Among 8 cadmium-doped crystals that contain silver, a crystal is sought whose change in volume per atom equals 0.81 %, within 0.05 %. Each candidate is calculated in turn with PBE in VASP. The following table lists the distance to the site's neighbours of each candidate, known from earlier calculations.

```
candidate   crystal structure                                                               defect  mean distance to neighbours (Å)
Mg2ZnAg               Heusler                                           Cd-doped, cell of 32 atoms                           2.9375
Al6CoAg3                 P3m1                                           Cd-doped, cell of 30 atoms                           2.5919
AlAgS2                  I-42d                                           Cd-doped, cell of 32 atoms                           2.5271
LuAg                CsCl type                                           Cd-doped, cell of 32 atoms                           3.1325
Li4AgF5                  R-3m                                           Cd-doped, cell of 40 atoms                           2.4864
Ga2CuAgSe4                I-4                                           Cd-doped, cell of 32 atoms                           2.6872
Al3CoAg2                 P3m1                                           Cd-doped, cell of 24 atoms                           2.6568
MgAg                   P4/mmm  Cd-doped, +1.5% biaxial strain in the (001) plane, cell of 32 atoms                           3.1250
```

Previous results show a trend within cadmium-doped crystals that contain silver: a larger distance to the site's neighbours mostly goes with a smaller change in volume per atom. The search uses this to choose.

As a starting point, Cd-doped MgAg is calculated, giving a change in volume per atom of 0.52 %. The value is below the target. Moving to a smaller distance to the site's neighbours, the search turns to Cd-doped Ga2CuAgSe4 (2.6872 Å), which gives 1.75 %. A larger distance to the site's neighbours is needed after this high result, and Cd-doped Mg2ZnAg, at 2.9375 Å, is calculated next, giving 0.83 %. Since its value falls within the tolerance, this crystal is the one sought.